At which biaxial strain in the (0001) plane does the minimum optical phonon frequency of PtSe2 (CdI2 type) come to 151.51 cm⁻¹, within 0.40 cm⁻¹? We answer this with PBE+D3(BJ) calculations in VASP. The available settings are 0, +0.8, +1.6 and +2.4 %. No others can be used.

The first run is at 0 %. It gives 160.35 cm⁻¹. An extreme setting was tried first. The value there is too high. Only one direction is left open. Setting +0.8 % is run next. It yields 157.77 cm⁻¹. From the last two runs, a straight line gives about +2.74 %. We take +2.4 %, the nearest setting. It returns 151.39 cm⁻¹. The target of 151.51 cm⁻¹ is met within the tolerance. The search stops here.

The next table gives each run from this solution in sequence.

```
strain (%)  min. optical phonon at Γ (cm⁻¹)
0                                    160.35
0.8                                  157.77
2.4                                  151.39
```